## Selection of a crystal by basal-plane product of resistivity and mean free path from crystals of space group I4/mmm that contain nitrogen

Among 9 crystals of space group I4/mmm that contain nitrogen, we search for one with a basal-plane product of resistivity and mean free path of 9.4 ×10⁻¹⁶ Ω m², within 0.3 ×10⁻¹⁶ Ω m². Candidates are calculated one at a time with PBEsol in VASP.

The volume per atom of each candidate is known from earlier calculations:

| candidate | volume per atom (Å³) |
|---|---|
| Zr3CN2 | 12.1 |
| Zr2HfN3 | 11.7 |
| Hf3C2N | 11.9 |
| Ti3C2N | 9.7 |
| Ti2MoN3 | 9.5 |
| Hf3CN2 | 11.6 |
| HfNb2N3 | 10.8 |
| Zr3C2N | 12.4 |
| ZrTi2N3 | 10.3 |

The choice is guided by earlier results for crystals of space group I4/mmm that contain nitrogen: where the volume per atom is larger, the basal-plane product of resistivity and mean free path is mostly larger as well.

First, Zr2HfN3 is calculated: 6.8 ×10⁻¹⁶ Ω m². The result is too low. Next is Zr3CN2, whose volume per atom is larger (12.1 Å³), giving 8.9 ×10⁻¹⁶ Ω m². A linear estimate from the last two results gives a volume per atom of about 12.2 Å³. The closest remaining candidate, Zr3C2N at 12.4 Å³, yields 13.8 ×10⁻¹⁶ Ω m². Of the values computed in three runs, the one for Zr3CN2 (8.9 ×10⁻¹⁶ Ω m²) came closest. By those results and the search rule, the wanted crystal should have a volume per atom between 12.1 Å³ and 12.4 Å³. No untried candidate falls there, so the search ends without a result.